A crystal is sought among 12 crystals of space group P3m1 whose density of states near the Fermi level lies within 0.02 states/eV per atom of 0.53 states/eV per atom. The candidates are calculated in turn with LDA, run in GPAW 26.7.0. The structures were not relaxed with the method used here but were obtained earlier with r2SCAN+rVV10.

The mean atomic mass of each candidate is known beforehand. The values are:

| candidate | mean atomic mass (u) |
|---|---|
| ReMoTe3S | 116.2 |
| Ge2PbC | 91.1 |
| NbMoTeSe3 | 92.2 |
| SiSn3C2 | 68.0 |
| Sn2TeSe3 | 100.3 |
| ZrWSe2S2 | 82.9 |
| Al3GaSbN3 | 39.3 |
| GaB3As2N2 | 35.0 |
| GeC | 42.3 |
| SnSbBr | 106.8 |
| TiWSe2S2 | 75.6 |
| NbWTe3S | 115.3 |

The choice is guided by a trend seen in earlier results for crystals of space group P3m1: where the mean atomic mass is higher, the density of states near the Fermi level is mostly higher.

The calculation for SnSbBr, the first candidate, gives a density of states near the Fermi level of 0.36 states/eV per atom. A candidate with a higher mean atomic mass should bring the value up. The next one is ReMoTe3S, whose mean atomic mass is 116.2 u, and it gives 0.52 states/eV per atom. With a result this close to 0.53 states/eV per atom, this crystal is the one looked for, and the search is complete.